Among 13 crystals that contain lanthanum, I wanted to find one with a formation energy of -0.64 eV/atom, allowing 0.10 eV/atom. Rather than calculating all of them, I computed the formation energy with PBE in CP2K 2026.2 for one candidate after another. For each candidate I already have the mean nearest-neighbour distance from previous calculations, which the following table lists.

```
candidate	mean nearest-neighbour distance (Å)
LaSn3 (Cu3Au type)	3.4377
LaYH2O4 (P-1)	1.6377
LaYTi2O6 (P4/mmm)	2.1124
KLaTi2O6 (Amm2)	2.0607
LaIn2N3 (P-3m1)	2.4527
La2CuS4 (I4/mmm)	2.5732
La3YZr4O14 (R-3m)	2.1604
La2Zr2O7 (Fd-3m)	2.1809
LaSiGe (P2/c)	2.7132
LaSc2N3 (P-3m1)	2.3615
LaY3Zr4O14 (R-3m)	2.1493
LaHO2 (P2_1/m)	1.6981
LaNbPb2O6 (Pmm2)	2.0989
```

In earlier results for crystals that contain lanthanum, the mean nearest-neighbour distance and the formation energy have mostly risen together, a larger mean nearest-neighbour distance going with a higher formation energy. I follow this trend in picking the next candidate.

The first candidate is LaY3Zr4O14, with a formation energy of -3.48 eV/atom. Too low. The next choice is therefore LaSn3, with a larger mean nearest-neighbour distance of 3.4377 Å. Its result is -0.52 eV/atom. Since the value exceeds the target, the next candidate should have a smaller mean nearest-neighbour distance. I chose LaSiGe (2.7132 Å) and obtained -0.63 eV/atom. That matches the target of -0.64 eV/atom, and the search among the crystals is complete.